Runs with RPBE in VASP 6.6.1 are used to find the pressure at which Cr2GaCo (Heusler) reaches a volume per atom of 12.792 Å³. A deviation of up to 0.030 Å³ is accepted. We can run at 0, 1.5, 3, 4.5 and 6 GPa. No other settings are possible.

We start at 3 GPa. The result is 12.895 Å³. The value so far is too high. We know that pressure lowers the volume per atom. This points to 6 GPa as the next setting. It gives 12.659 Å³. The last two runs, joined by a straight line, hit the target near 4.3 GPa. The closest available setting is 4.5 GPa, which gives 12.774 Å³. This is close enough to the target of 12.792 Å³. The search is complete.